This search determined the biaxial strain in its plane at which the film height of Sb2TeSeS (single layer) equalled 6.773 Å within 0.020 Å, using PBE+D3(BJ) in CP2K. The runs were restricted to the following settings: 0, +1.5, +3 and +4.5 %.

The run at 0 % came first and gave 6.891 Å.

The value from the first run was too high, and that run had already used a setting at the limit of the range. This left settings on one side only. The run with +1.5 % gave 6.785 Å.

The target of 6.773 Å was thereby met within the tolerance, and the search ended after two runs.